The share of Ta replaced by Pt is sought at which the lattice parameter a of TaS2 (single layer) comes to 3.558 Å, within 0.009 Å. The lattice parameter a is calculated with PBE in the unnamed plane-wave code. Runs can be made only at 0, 25, 50, 75 and 100 %.

Starting at 100 %: 3.575 Å. Since the first run already sat at an end of the range and came out too high, every remaining candidate lies on one side of it. Next: 50 %. Result: 3.501 Å. Target bracketed by 50 % and 100 %. Next: 75 %, giving 3.552 Å. That meets the target of 3.558 Å within the tolerance, so no further run is needed.

The runs, in order of execution:

| share replaced (%) | a (Å) |
|---|---|
| 100 | 3.575 |
| 50 | 3.501 |
| 75 | 3.552 |